Which of the crystals of space group I-4 has the wanted maximum zone-centre phonon frequency without LO shift

The aim is to find, among 13 crystals of space group I-4, one with a maximum zone-centre phonon frequency without LO shift of 615.10 cm⁻¹, within a tolerance of 20.00 cm⁻¹. The calculations use PET-OMat-S in UPET 0.3.1 and are done one candidate at a time.

We already have the bulk modulus of every candidate from earlier calculations. These values are:

| candidate | bulk modulus (GPa) |
|---|---|
| LiCdAsO4 | 49 |
| GaCu2BiSe4 | 53 |
| AlGa4P5 | 76 |
| AlInCu2Te4 | 46 |
| Sc2AlGaN4 | 155 |
| AlTlAg2S4 | 54 |
| LiMnAsO4 | 50 |
| Si4SnC5 | 186 |
| Ga5As4P | 63 |
| AlInAg2Te4 | 39 |
| SiGe5N8 | 193 |
| Al5AsP4 | 80 |
| CdCuAgSnSe4 | 49 |

The choice is guided by what earlier results show for crystals of space group I-4: where the bulk modulus is higher, the maximum zone-centre phonon frequency without LO shift is mostly higher as well.

First we calculate AlInCu2Te4, which gives 285.96 cm⁻¹.

The value lies below the target. The next candidate, Sc2AlGaN4, has a higher bulk modulus of 155 GPa and yields 628.31 cm⁻¹.

That matches the target of 615.10 cm⁻¹, so this crystal is the one sought.